Out of 14 crystals of four elements, we look for a crystal whose mean nearest-neighbour distance comes to 2.65 Å, allowing 0.04 Å. Its mean nearest-neighbour distance is computed candidate by candidate with SCAN in VASP 6.6.1. The mean atomic mass is already known for every candidate, and the table below lists it.

| candidate | structure | mean atomic mass (u) |
|---|---|---|
| GeSnTeS | P4/mmm | 88 |
| Cs2AgSbCl6 | Fm-3m | 71 |
| Be2Cd2Te3Se | R3m | 88 |
| Si3Ge2SnC2 | Pmm2 | 47 |
| GaBPN | P3m1 | 31 |
| GaInSbP | P3m1 | 84 |
| HfSi4GeC6 | P3m1 | 36 |
| NbMoCN | Pmm2 | 54 |
| Mn2NiAuSb2 | P-62m | 102 |
| Al3GaInP5 | R3m | 42 |
| YAl3InN5 | Imm2 | 35 |
| ZnHgSeS | Pmm2 | 94 |
| Ag2PtI3Br | Amm2 | 124 |
| MgTi4InC2 | P-6m2 | 44 |

Among crystals of four elements, a higher mean atomic mass has mostly gone together with a larger mean nearest-neighbour distance in earlier results, and the search uses this to decide which candidate to try. Taking ZnHgSeS first, we obtain 2.43 Å. That result is too low, so a crystal with a higher mean atomic mass comes next: Ag2PtI3Br, whose mean atomic mass is 124 u. It gives 2.68 Å. Because this result meets the target of 2.65 Å within the tolerance, this crystal is the one the search was after.